The aim was to find the thickness of a film with (110) faces at which the minimum direct gap of CdSe (zinc blende) reached 1.44 eV, within 0.04 eV. Calculations with LDA in SIESTA were used to answer this. The workflow allowed runs at 4.3, 6.5, 8.6 and 10.8 Å and at no other settings.

The first run, at 4.3 Å, gave 2.03 eV.

A value that was too high came from the first run, which had used the setting at the end of the range. The search therefore continued with 8.6 Å on the only side left, and this run gave 1.45 eV. The tolerance was met at this point, and the search ended.